Calculations with PET-OMat-S+D3(BJ), run in UPET 0.3.1, are used to find the biaxial strain in the (100) plane that brings the mean nearest-neighbour distance of ZrHf3Se8 (C2/m) to 2.662 Å, allowing 0.001 Å either way. Any answer has to come from a short list, since runs are available at -2, -1, 0, +1 and +2 % and nowhere in between.

The opening run is made at 0 % and returns 2.669 Å.

Because stretching a crystal usually moves its atoms apart, a value that is too high points towards −1 %. Running that setting yields 2.662 Å.

The run at −1 %, with 2.662 Å, meets the target, so we can stop after two runs.